# BN (R3m): pressure required for a given minimum optical phonon frequency

This search determined the pressure at which the minimum optical phonon frequency of BN (R3m) equalled 732.8 cm⁻¹ within 1.0 cm⁻¹, using rev-vdW-DF2 in Quantum ESPRESSO 7.5. Only the settings 0, 1.5, 3 and 4.5 GPa were open to calculation.

The first run, at 0 GPa, gave 741.0 cm⁻¹. At the outermost setting, the first run had returned a value above the target. The search continued on the one remaining side with 3 GPa, which gave 724.3 cm⁻¹. A linear estimate from the last two runs gave about 1.5 GPa, and the calculation was therefore made at 1.5 GPa, the nearest setting, yielding 732.2 cm⁻¹. This was within the tolerance, and the search ended.